**Screening of crystals of four elements for minimum direct gap**

Which of 12 crystals of four elements has a minimum direct gap of 1.409 eV, within 0.100 eV? The minimum direct gap is calculated for one candidate at a time with r2SCAN+rVV10 in VASP. Structural relaxation preceded the calculations and was done with PBEsol. Each candidate's mean atomic mass, known in advance, is given below.

| candidate | mean atomic mass (u) |
|---|---|
| Y2Sc2GaN5 (R3m) | 40.75 |
| La3ScAl2O9 (Cmmm) | 43.98 |
| Si2GePbO8 (C2) | 38.67 |
| Al4Sb2AsP (Cm) | 57.17 |
| Sc2SiGeO7 (Cm) | 27.51 |
| LiHC2O2 (P-1) | 10.66 |
| BaHf2SnO6 (Pmm2) | 70.90 |
| LuScGa2O6 (P-3m1) | 45.54 |
| TaInGe2O6 (P4/mmm) | 53.70 |
| Ti2SnPbO6 (P4/mmm) | 51.76 |
| Al2In2As3P (Pmm2) | 67.42 |
| Pb4TeSe2S (Cm) | 143.30 |

Candidates are selected according to a trend among crystals of four elements: earlier results show that a higher mean atomic mass mostly goes with a smaller minimum direct gap.

Starting with LuScGa2O6, the result is 3.595 eV. To lower the result, Al2In2As3P, with a higher mean atomic mass of 67.42 u, is calculated next: 1.393 eV. This crystal meets the criterion, and the search concludes after two runs.